The question is which strain along [001] under uniaxial stress brings the mean nearest-neighbour distance of Si7Sn3 (I-4m2) to 2.4654 Å, within 0.0004 Å. Calculations with PBEsol in VASP answer it. The set of possible settings is limited to -1.5, -0.75, 0, +0.75 and +1.5 %.

Run one is at 0 %. It gives 2.4613 Å.

The value so far is too low. It is known that stretching a crystal usually moves its atoms apart. This points to +1.5 %. The run there gave 2.4654 Å. This matches the target within the tolerance. The search ends here.